**Al2O3 (R-3c): control of the bulk modulus by variation of the share of Al replaced by Ga**

Calculations with SevenNet-l3i5, performed in SevenNet, are used to find the share of Al replaced by Ga that brings the bulk modulus of Al2O3 (R-3c) to 221 GPa within 1 GPa. The set of settings for which runs are possible is limited to 0, 25, 50, 75 and 100 %.

The initial run is performed at 50 % and gives 211 GPa. With the value too low and the direction of change not yet known, a second setting, 75 %, is tried. This gives 205 GPa. The last two runs define a straight line that meets the target near 8 %. The closest setting that can be used is 0 %, which gives 229 GPa. A straight line through the last two results reaches the target at about 25 %. The nearest available setting, 25 %, gives 221 GPa. This is within the tolerance of the target, 221 GPa, and the search was ended after four runs.